Which of 9 crystals of space group Cm has a minimum optical phonon frequency of 62.6 cm⁻¹, within 3.0 cm⁻¹? To answer this, the minimum optical phonon frequency is calculated for one candidate at a time with PBE in VASP.

Listed below is the mean atomic mass of each candidate, known before the search.

| candidate | mean atomic mass (u) |
|---|---|
| LiPSe2 | 49.0 |
| ZnCdHgTe3 | 126.9 |
| NbVAs4 | 73.9 |
| Mg3ZnSe4 | 56.8 |
| Lu3GaO6 | 69.1 |
| LuGa3O6 | 48.0 |
| Mg3ZnO4 | 25.3 |
| Mg3ZnS4 | 33.3 |
| AlGaSbAs | 73.3 |

Previous results show a trend within crystals of space group Cm: a higher mean atomic mass mostly goes with a lower minimum optical phonon frequency. The search uses this to choose.

1. For the first candidate, Mg3ZnSe4, the minimum optical phonon frequency comes out as 54.8 cm⁻¹.
2. Too low a result leads to LiPSe2, a candidate with a lower mean atomic mass (49.0 u). The calculation gives 61.5 cm⁻¹.

With this value inside the tolerance, the search is complete after two runs.